## Screening crystals that contain cobalt for a target density

This memo tracks a search over 9 crystals that contain cobalt. Target density: 8.241 g/cm³, within 0.100 g/cm³. Runs use MEAM in LAMMPS 22 Jul 2025, one crystal at a time. The mean atomic mass of each candidate is already known:

```
candidate    structure  mean atomic mass (u)
CoCu             Fd-3m                    61
Fe4Co3Ni         Im-3m                    57
MnFeCo6           Pmm2                    58
Fe3Co2Ni        P4/mmm                    57
Al8Co3            C2/m                    36
TiCo              R-3m                    53
CoPd3         P6_3/mmc                    95
Co3Pd2          I4/mmm                    78
Mn2FeCoNi12     I4/mmm                    58
```

For crystals that contain cobalt, earlier results show a trend: those with a higher mean atomic mass mostly have a higher density. The search uses this.

CoCu is calculated first and gives 8.758 g/cm³. Too high. Next is a crystal with a lower mean atomic mass: Fe4Co3Ni, at 57 u. It gives 8.210 g/cm³. The target was 8.241 g/cm³. This crystal meets it, so the search stops.